**Screening films that contain nitrogen for a chosen band gap**

Goal: among 15 films that contain nitrogen, find one whose band gap is 0.8 eV within 0.1 eV. Calculations use PBEsol in VASP 6.6.1, one crystal at a time. Here is the mean nearest-neighbour distance of each candidate, taken from earlier calculations.

| candidate | crystal structure | film | mean nearest-neighbour distance (Å) |
|---|---|---|---|
| Al2GaP2N(100) | Imm2 | 9.0 Å | 2.121 |
| TaNO(001) | P2_1/c | 10.2 Å | 1.969 |
| HfTi4N5(010) | Immm | 6.4 Å | 2.069 |
| BN(110) | zinc blende | 7.7 Å | 1.510 |
| SiN2(110) | Pa-3 | 6.3 Å | 1.579 |
| CsCNO(010) | Pnma | 9.6 Å | 1.675 |
| AlN(110) | rock salt | 15.7 Å | 1.980 |
| TaWN2(11-20) | P-6m2 | 8.7 Å | 2.112 |
| CaCd2C3N6(010) | C2/m | 5.3 Å | 1.479 |
| GaIn2AsN2(11-20) | P3m1 | 7.2 Å | 2.095 |
| Si2GeN4(010) | P2_1/m | 6.0 Å | 1.692 |
| Ti2N2O(010) | Cmc2_1 | 9.0 Å | 1.812 |
| InAlN2(100) | Pna2_1 | 11.4 Å | 1.910 |
| Ti2Mo2CN3(100) | Imm2 | 7.2 Å | 2.049 |
| HgSnN2(11-20) | R3m | 3.6 Å | 1.991 |

We use a trend from earlier results for films that contain nitrogen: where the mean nearest-neighbour distance is larger, the band gap is mostly smaller. The first candidate is HfTi4N5(010). Its band gap comes out as 0.0 eV. This is too low, so we pick a crystal with a smaller mean nearest-neighbour distance: InAlN2(100), at 1.910 Å. It gives 1.0 eV. The linear estimate is a mean nearest-neighbour distance of about 1.942 Å. The closest remaining candidate is TaNO(001), at 1.969 Å, which gives 1.8 eV. TaNO(001) does not follow the rule of thumb and lands further off. The mean nearest-neighbour distance is not the whole story. We go on. Since the result is too high, the next candidate has a larger mean nearest-neighbour distance: Ti2Mo2CN3(100), at 2.049 Å, giving 0.0 eV. Fitting a straight line to the last two results points to about 2.013 Å in mean nearest-neighbour distance. Among those left, HgSnN2(11-20) is nearest with 1.991 Å. Its result is 0.8 eV. The result meets the target of 0.8 eV, so this is our crystal.